The target is a band gap of 3.012 eV, within 0.200 eV. The candidates are 12 crystals of three elements. Each is calculated in turn with G0W0@PBE in VASP. All structures had been relaxed with PBEsol before this step. The following table shows the mean atomic mass for each candidate. These values are known in advance.

\begin{tabular}{lr}
\hline
candidate & mean atomic mass (u) \\
\hline
LiSi2N3 (Cmc2\_1) & 18 \\
FePI (Pmn2\_1) & 71 \\
HfSnO4 (P-4m2) & 60 \\
BaTiTe3 (P3m1) & 114 \\
GaInP2 (P3m1) & 62 \\
In2SeS (Pmn2\_1) & 85 \\
HfSi3O8 (C2/m) & 33 \\
Cs2PtCl4 (P4/mmm) & 86 \\
ScAlO3 (R32) & 24 \\
YVO4 (I4\_1/a) & 34 \\
AlIn2As3 (I-4m2) & 80 \\
Sr3SbCl3 (Pm-3m) & 70 \\
\hline
\end{tabular}

Among crystals of three elements, a higher mean atomic mass mostly goes with a smaller band gap. Earlier results show this. We use it to pick the next candidate.

GaInP2 is calculated first. Its band gap is 1.391 eV. The result lies below the target. So we move to a lower mean atomic mass. YVO4, with 34 u, gives 4.701 eV. The value is too high. We choose HfSnO4, whose mean atomic mass is higher, at 60 u. It returns 3.123 eV. This crystal meets the target of 3.012 eV. The search stops here.